Screen of crystals of space group I-42d by lattice thermal conductivity at 300 K

This section looks for a crystal among 10 crystals of space group I-42d whose lattice thermal conductivity at 300 K is 10.9 W/(m K), within 1.0 W/(m K). Candidates are calculated one after another with PET-OMAD-S in UPET. For each candidate, the transverse speed of sound is already known from earlier calculations:

```
candidate  transverse speed of sound (km/s)
GeO2                                    2.4
SiSe2                                   1.9
GaAgTe2                                 1.7
SiS2                                    2.5
GaAlP2                                  3.7
CdGeAs2                                 2.2
ZnBeS2                                  3.7
MgCdO2                                  2.5
In2AsP                                  2.3
ZnGeAs2                                 2.6
```

The choice of candidates follows a pattern seen in earlier results for crystals of space group I-42d: a higher transverse speed of sound mostly comes with a higher lattice thermal conductivity at 300 K. First in line is In2AsP, with a lattice thermal conductivity at 300 K of 31.6 W/(m K). That is too high, so a crystal with a lower transverse speed of sound comes next: GaAgTe2, with 1.7 km/s. It gives 2.1 W/(m K). A linear estimate from the last two results gives a transverse speed of sound of about 1.9 km/s. With 1.9 km/s, SiSe2 is the closest of the remaining crystals, and it yields 3.3 W/(m K). That is too low, so a crystal with a higher transverse speed of sound comes next: CdGeAs2, with 2.2 km/s. It gives 6.1 W/(m K). No crystal was found. The search rule, together with the values computed so far, places the wanted transverse speed of sound between 2.2 km/s and 2.3 km/s. None of the candidates not yet computed lies in this window. For reference, the nearest result was that of CdGeAs2: 6.1 W/(m K).